In this exercise, the pressure is varied until the mean nearest-neighbour distance of Ti4FeS8 (C2/m) equals 2.294 Å within 0.002 Å. The values are calculated with PBEsol using SIESTA. The admissible settings for a run are 0, 2.5, 5 and 10 GPa. No other values can be treated.

At 0 GPa, the initial run gives 2.318 Å. We know from physics that pressure usually brings the atoms closer together. With the present value too high, the appropriate next setting is 5 GPa, and the calculation there gives 2.293 Å. This value is close enough to 2.294 Å, and the search is complete after two runs.